Setting the density of Mn3Co3SbAsP (P-6) through the pressure

Which pressure brings the density of Mn3Co3SbAsP (P-6) to 8.084 g/cm³? We accept anything within 0.020 g/cm³. To find out, we run PBE in the unnamed code. Nothing between the listed points is computed. The available settings are 0, 2.5, 5 and 7.5 GPa.

The first run is at 0 GPa. It gives 7.966 g/cm³. Right now we are too low. From physics, pressure raises the density. So the next run should use 2.5 GPa. That run gives 8.094 g/cm³. That result falls inside the tolerance. The search ends here, with two runs in total. An interpolation between the runs puts exactly 8.084 g/cm³ at roughly 2.30 GPa.